Which of 9 crystals that contain sodium has a formation energy of -0.84 eV/atom, within 0.08 eV/atom? We calculate the formation energy for one candidate at a time, with SevenNet-l3i5 in SevenNet 0.13.0.

Earlier calculations give the volume per atom of each candidate. The table lists them.

| candidate | volume per atom (Å³) |
|---|---|
| Na2ZnS2 (P2_1/c) | 21.826 |
| NaZr2BiO6 (C2/m) | 17.123 |
| BaNaLaTeO6 (F-43m) | 14.162 |
| Na3CaLaSe4 (P-43m) | 32.854 |
| KNaHf4Bi2O12 (Pmm2) | 14.318 |
| NaAu2N (P4/mmm) | 21.244 |
| Na2SnPbO4 (P-6m2) | 16.397 |
| NaLiTi4O6 (P-3m1) | 9.916 |
| Na3AsTe4 (P-42_1c) | 31.335 |

We draw on earlier results for crystals that contain sodium. In these, a larger volume per atom mostly means a higher formation energy. That steers the choice. The search begins with NaLiTi4O6, at a formation energy of -2.50 eV/atom. Too low. Na2ZnS2 has a larger volume per atom, 21.826 Å³. Its result is -1.00 eV/atom. Below the target. Next comes Na3AsTe4, with a larger volume per atom of 31.335 Å³. It gives -0.54 eV/atom. We stop the search after three runs. The results and the rule behind the search say that the wanted crystal should have a volume per atom between 21.826 Å³ and 31.335 Å³. None of the untried candidates lies there. Among the crystals tried, Na2ZnS2 comes closest, at -1.00 eV/atom.